### Selecting a crystal by effective hole mass among crystals that contain titanium

Task: among 12 crystals that contain titanium, find one with an effective hole mass of 0.601 mₑ (tolerance 0.030 mₑ). Method: r2SCAN, in VASP 6.6.1, one candidate per run.

For each candidate, the minimum direct gap is already available from earlier calculations:

| candidate | minimum direct gap (eV) |
|---|---|
| ZrTiSn2O6 (R3m) | 2.5 |
| BaTi2SnO7 (Imma) | 1.7 |
| HfTiS4 (Pc) | 0.9 |
| BaTiSO2 (P4/mmm) | 1.2 |
| CaTiO3 (Amm2) | 3.2 |
| ZrTiSnPbO6 (Imm2) | 2.5 |
| Hf3TiO8 (Pm-3m) | 2.0 |
| LaTiNO2 (Pmma) | 1.1 |
| MgTiO3 (R3m) | 3.7 |
| BaTiSe3 (P3m1) | 0.8 |
| HfTiS4 (P-4m2) | 0.6 |
| TiNiSn (half-Heusler) | 1.3 |

In earlier results for crystals that contain titanium, the effective hole mass is mostly larger where the minimum direct gap is larger. This is used to select among the candidates. Run 1, LaTiNO2: 0.498 mₑ. Since the last result is too low, the next candidate has a larger minimum direct gap: BaTiSO2, at 1.2 eV, giving 0.620 mₑ. This crystal is the one sought, and the search ends.